We search 14 crystals that contain lutetium for one with a mean nearest-neighbour distance of 2.129 Å, allowing 0.050 Å either way. Each candidate is calculated on its own, with rSCAN in GPAW. For every candidate, the mean atomic mass is known in advance:

<table>
<tr><th>candidate</th><th>mean atomic mass (u)</th></tr>
<tr><td>LuF3 (ReO3 type)</td><td>58</td></tr>
<tr><td>LuBi (rock salt)</td><td>192</td></tr>
<tr><td>LuCdSn (half-Heusler)</td><td>135</td></tr>
<tr><td>LuGa3 (Cu3Au type)</td><td>96</td></tr>
<tr><td>LuAl3 (Cu3Au type)</td><td>64</td></tr>
<tr><td>LuRu (CsCl type)</td><td>138</td></tr>
<tr><td>Lu2CoRu5B4 (Cmmm)</td><td>80</td></tr>
<tr><td>LuHf (WC type)</td><td>177</td></tr>
<tr><td>LuYSi2O7 (C2)</td><td>39</td></tr>
<tr><td>LuGaO3 (P6_3/mmc)</td><td>59</td></tr>
<tr><td>LuNiBi (half-Heusler)</td><td>148</td></tr>
<tr><td>LuGa5Co (P4/mmm)</td><td>83</td></tr>
<tr><td>LuYF6 (Fm-3m)</td><td>47</td></tr>
<tr><td>LuIn3 (Cu3Au type)</td><td>130</td></tr>
</table>

Earlier results for crystals that contain lutetium show that those with a higher mean atomic mass mostly have a larger mean nearest-neighbour distance. We use this to guide our choice. We start with LuCdSn. Its mean nearest-neighbour distance comes out as 2.941 Å. Since the result is too high, the next candidate should have a lower mean atomic mass. We take LuYF6 (47 u) and get 2.141 Å. This crystal matches the target of 2.129 Å, so we are done after two runs.